I looked for a crystal among 8 crystals with the half-Heusler structure with a bulk modulus of 150.7 GPa, within 0.8 GPa, calculating the bulk modulus for one candidate at a time with MACE-MPA-0+D3(BJ) in MACE. The volume per atom of each candidate is known from earlier calculations and is listed below.

```
candidate,volume per atom (Å³)
ZrNiSn,18.79
TaFeSb,16.77
ZrPdSn,21.05
TiNiGe,14.60
TiNiSn,16.95
TiNiSi,13.90
ZrPtSn,21.31
ZrNiGe,16.60
```

For crystals with the half-Heusler structure, earlier calculations show that the bulk modulus mostly falls as the volume per atom rises: a larger volume per atom usually comes with a lower bulk modulus. This guided my choice.

For the first candidate, TaFeSb, the calculation gives 247.9 GPa. Because this is too high, I picked ZrPtSn next, with a larger volume per atom (21.31 Å³). The calculation yields 148.5 GPa. Linearly, the last two results suggest a volume per atom of roughly 21.21 Å³. The nearest remaining candidate, ZrPdSn (21.05 Å³), gives 129.0 GPa. This does not follow the rule of thumb: ZrPdSn lies further from the target. The volume per atom alone therefore does not decide the result, and I continued. Since the result falls short of the target, the next candidate has a smaller volume per atom. I took ZrNiSn (18.79 Å³) and obtained 150.9 GPa. With this result, the crystal meets the target value 150.7 GPa, and no further candidates were needed.